## Finding the strain along [010] under uniaxial stress that gives HfSiSnO6 (P2) the volume per atom we want

Our task is to find the strain along [010] under uniaxial stress at which HfSiSnO6 (P2) has a volume per atom of 19.640 Å³, within 0.002 Å³. We shall do this by running LDA calculations in VASP 6.6.1. Runs are possible at -3, -1.5, 0, +1.5 and +3 %, and at no other settings in between or beyond these.

The first run, at 0 %, gives 19.621 Å³. So far the value is too low. Since stretching a crystal usually gives it more volume, the next setting to try is +3 %, which gives 19.645 Å³. The results at 0 % and +3 % lie on either side of the target, so we choose +1.5 %, between them, and get 19.640 Å³. The result is close enough to the target value of 19.640 Å³, so no further runs are needed.